## Finding the pressure at which MnFe2Ni9 (Cmmm) reaches a given lattice parameter c

Here it is shown how the pressure can be found at which the lattice parameter c of MnFe2Ni9 (Cmmm) equals 3.545 Å to within 0.003 Å. Each run is a calculation with MACE-MPA-0 in MACE. Calculations can be run only at the following settings: 0, 3, 6 and 9 GPa.

A value of 3.529 Å is found in the first run, which is made at 6 GPa. A value that is too low has been obtained. As pressure usually shortens the lattice parameters, the next run is made at 3 GPa. This run yields 3.546 Å. The target is therefore met within the tolerance, and the search ends here after two runs. For exactly 3.545 Å, a setting of about 3.18 GPa would be needed, if the runs are interpolated.